The task is to find the thickness of a film with (11-20) faces at which the band gap of MgZnO2 (R3m) reaches 2.08 eV, within 0.01 eV. This is answered by calculations with PBEsol in GPAW 26.7.0. Calculations can be carried out only at the following settings: 4.9, 6.5, 8.1 and 9.7 Å.

At 6.5 Å, the first calculation yields 2.06 eV.

As the value falls short of the target and one point gives no direction, a second calculation is carried out at 9.7 Å. It yields 1.88 eV.

The last step took the result further from the target, so the search turns to 4.9 Å, on the other side. It gives 2.08 eV.

The target is thus met within the tolerance, and the search concludes after three runs.